Exercise: the strain normal to the plane of GaAl3N4 (C2/m) as a function of the biaxial strain in the (001) plane

Suppose we need GaAl3N4 (C2/m) with a strain normal to the plane of −1.14 %, within 0.10 %. Which biaxial strain in the (001) plane achieves this? Calculations with PBEsol in VASP will tell. Calculations are available only at the following settings: -2, -1, +1 and +2 %.

We begin at −1 % and obtain 0.59 %. Physics tells us that a crystal that is stretched in a plane usually gets thinner across it. With the current value too high, the search moves to +1 %, which gives −0.60 %. Drawing a straight line through the last two points gives an estimate of about +1.9 %. We run the nearest setting, +2 %, and get −1.20 %. Since this result is within the tolerance of the target, no further run is needed.